This section looks at the mean nearest-neighbour distance of Li5AgCl6 (P-3m1). We look for the strain along [1-100] under uniaxial stress where it equals 2.5333 Å, within 0.0030 Å. All runs use PBEsol in Quantum ESPRESSO 7.5. Only the following settings are possible for the runs: -4.5, -3, -1.5 and 0 %.

At 0 %, the first run gives 2.5551 Å. It is known that stretching a crystal usually moves its atoms apart. The current value is too high, so the next setting was -3 %. This run gave 2.5109 Å. A straight line through the last two runs reaches the target at about -1.5 %. The nearest setting we can use is -1.5 %. It gives 2.5329 Å. This is within the tolerance of the target, so the search ends.